We want to find the pressure at which the volume per atom of Li2Te (antifluorite) reaches 19.7 Å³, within 0.2 Å³. To answer this, we run calculations with PBEsol in the unnamed code. We can only run the calculations at 0, 2, 4 and 6 GPa.

We begin with a run at 0 GPa, which gives 22.3 Å³. So far the result is too high. We know that pressure lowers the volume per atom. This points to 4 GPa, which yields 19.8 Å³. This lies within the tolerance of the target, so the search ends after two runs.